# Finding the thickness of a film with (10-10) faces that gives ZnSe (wurtzite) a chosen mean nearest-neighbour distance

The aim is to find the thickness of a film with (10-10) faces at which ZnSe (wurtzite) has a mean nearest-neighbour distance of 2.405 Å, within 0.001 Å. Each run is a PET-OMat-S calculation in UPET. Runs can only be done at 3.4, 6.9, 10.3 and 13.8 Å.

Starting at 6.9 Å, the calculation gives 2.408 Å. This is above the target, and one run cannot tell which way to move. A second run at 10.3 Å gives 2.430 Å. The direction was wrong. Going to the other side, at 3.4 Å, the calculation gives 2.405 Å. That lies within the tolerance around the target of 2.405 Å. The search stops here.

The following table gives each run in sequence, from first to last.

| thickness (Å) | mean nearest-neighbour distance (Å) |
|---|---|
| 6.9 | 2.408 |
| 10.3 | 2.430 |
| 3.4 | 2.405 |